This section follows a search for the strain along [0001] under uniaxial stress that brings the c-axis Drude plasma energy of MgB2 (P6/mmm) to 6.984 eV, with a tolerance of 0.030 eV, based on r2SCAN runs in the unnamed plane-wave code. Runs are available at -1.6, -0.8, 0, +0.8 and +1.6 % and at no other settings, which means the setting in question can only be one of these.

The first run, at 0 %, gives 6.787 eV. Being too low, this value calls for a second run to settle the direction, made at −1.6 % and giving 7.140 eV. Drawing a straight line through the two most recent points puts the target at roughly −0.89 %, and the run at −0.8 %, the nearest available setting, yields 6.973 eV. This satisfies the tolerance, and the search is complete.